# Finding the biaxial strain in the (001) plane that gives ZrTiSi2Ge2 (C2) a set volume per atom

Goal: a volume per atom of 16.69 Å³ ± 0.04 Å³ for ZrTiSi2Ge2 (C2), by varying the biaxial strain in the (001) plane. Calculations: r2SCAN, GPAW. The search is restricted to the settings 0, +1, +2 and +3 %.

The first run, at 0 %, gives 16.18 Å³. Value too low. Since stretching a crystal usually gives it more volume, next: +2 %, giving 16.70 Å³. This is within the tolerance of the target, so the search ends. Between the runs, an interpolation puts exactly 16.69 Å³ at about +1.96 %.